Among 10 crystals that contain carbon, which one has a band gap of 1.9 eV to within 0.2 eV? I find out by calculating candidates one by one with HSE06, in VASP 6.6.1. The structures used here had been relaxed beforehand with PBEsol, not with the method of the calculations themselves.

The table below gives the known mean atomic mass of all candidates.

| candidate | mean atomic mass (u) |
|---|---|
| HfSiC2 (R3m) | 57.6 |
| Na6Mn2AsPC2O14 (Pm) | 23.1 |
| GeC3O8 (C2) | 19.7 |
| YH3C3O6 (R3m) | 17.2 |
| NiCN2 (Cmcm) | 24.7 |
| CO2 (rutile) | 14.7 |
| K2PtC2 (P-3m1) | 59.5 |
| Li2MgC2O6 (R-3) | 14.4 |
| CaMgSiCO6 (R3) | 20.0 |
| CaC2 (C2/c) | 21.4 |

Earlier results for crystals that contain carbon show that those with a higher mean atomic mass mostly have a smaller band gap, and I use this to guide the choice.

CaC2 comes first and gives 3.2 eV. To bring the value down I take NiCN2, whose mean atomic mass of 24.7 u is higher. It yields 3.2 eV. The value exceeds the target. Next comes HfSiC2, with a higher mean atomic mass of 57.6 u, and it gives 2.0 eV. With this result the crystal matches the target, and I stop.